At which pressure does the lattice parameter a of AgPtRu2 (P3m1) come to 2.7197 Å, within 0.0020 Å? Calculations with PET-MAD-S 1.6, carried out in UPET, are used to answer this. The settings for which runs can be made are limited to 0, 4, 8 and 12 GPa. Values between or beyond these cannot be calculated.

The search begins at 0 GPa, where the result is 2.7330 Å.
With the value too high, the choice of the next setting follows from physics: pressure usually shortens the lattice parameters. The run at 4 GPa gives 2.7184 Å.
The result at 4 GPa, 2.7184 Å, lies within the tolerance. The search therefore ends after two runs.